# Shear strain between [0001] and [11-20] required for a target minimum direct gap in BeO (wurtzite)

Question: at which shear strain between [0001] and [11-20] does the minimum direct gap of BeO (wurtzite) reach 7.38 eV, within 0.01 eV? The answer is obtained from PBEsol calculations in VASP. Calculations are available only at 0, +1.12, +2.25 and +3.38 %.

The first run, at 0 %, gives 7.47 eV. Run 1 was placed at a boundary setting and returned a value above the target. All remaining candidates lie on one side of it. The next run, at +1.12 %, returned 7.45 eV. Since the change was in the right sense but too small, +2.25 % is tried next, giving 7.41 eV. The straight line through the previous two results meets the target at roughly +3.1 %, so the next run is at +3.38 %, the closest setting available. It gives 7.37 eV. This meets the target within the tolerance. No further runs were made.